My aim was to find the share of Te replaced by Se for which the mean nearest-neighbour distance of Sb2Te3 (R-3m) comes to 2.959 Å with an accuracy of 0.010 Å. I did this with rev-vdW-DF2 in VASP 6.6.1. The settings available to me were 0, 33.3, 66.7, 83.3 and 100 %, and no others.

At 66.7 %, where I began, the value came out as 2.884 Å.
The first result was too low. To see which direction would bring it up, I also calculated at 100 % and got 2.856 Å.
Since the value moved away from the target, I turned around and tried 0 %, which gave 3.060 Å.
Since the results at 0 % and 66.7 % were on either side of the target, my next run was at 33.3 %, in between. The result was 2.964 Å.
Because this result is within the tolerance of the target, I did not need any further runs.
If I interpolate between the runs, exactly 2.959 Å would be reached at about 35.4 %.